We look among 11 crystals of space group P3m1 for one whose minimum direct gap is 1.12 eV, to within 0.04 eV. Each candidate is calculated separately with AM05 in Quantum ESPRESSO 7.5. All structures were first relaxed with PBEsol. The calculations here then started from them. Each candidate with its mean atomic mass, which we already have:

```
candidate    mean atomic mass (u)
CaZnO2                      34.36
ZnPbSeS                     95.90
MgZnO2                      30.42
SiGeSn2O8                   38.84
ZnBeCdSe3                   70.62
ScBi3O6                     76.79
Zn3Te2Se                    88.39
NaLi5As2                    25.94
Cd4SeS3                     78.10
Mg2Zn3CdSe6                 69.25
Zn2CdHgS4                   71.50
```

For crystals of space group P3m1, earlier results point one way: a higher mean atomic mass mostly comes with a smaller minimum direct gap. The choice of candidate follows this. We start with MgZnO2, which gives 1.76 eV. Since that is too high, we pick a crystal with a higher mean atomic mass, namely Mg2Zn3CdSe6 at 69.25 u. It gives 1.11 eV. That matches the target of 1.12 eV, so this crystal is the one, found after two runs.